### Finding the biaxial strain in the (0001) plane that sets the density of TiCo6Si3Ge3 (P3m1)

For TiCo6Si3Ge3 (P3m1), the biaxial strain in the (0001) plane is changed until the density is 7.75 g/cm³, within 0.02 g/cm³. All runs are done with PBEsol in the unnamed code. Only the values -3, -2, -1 and 0 % can be sampled in the calculations.

At 0 %, the first run gives 7.53 g/cm³. The value is too low at this point. We moved to -2 %, since stretching a crystal usually lowers its density. The new value is 7.75 g/cm³. The value is within the tolerance. No further runs are needed. The search took two runs.